Using LDA in SIESTA 5.4.2, we search for the thickness of a film with (100) faces at which the work function of Ga3Co (P4_2/mnm) equals 4.542 eV within 0.003 eV. The structures used here come from an earlier relaxation with PBE. The settings you can choose from are 6.3, 9.4, 12.5 and 15.7 Å, and nothing in between can be run.

Our first run is at 9.4 Å. The result is 4.450 eV. The result is too low, but a single run cannot tell us which way to move. A second run at 12.5 Å gives 4.543 eV. With 4.543 eV at 12.5 Å, the target of 4.542 eV is met after two runs.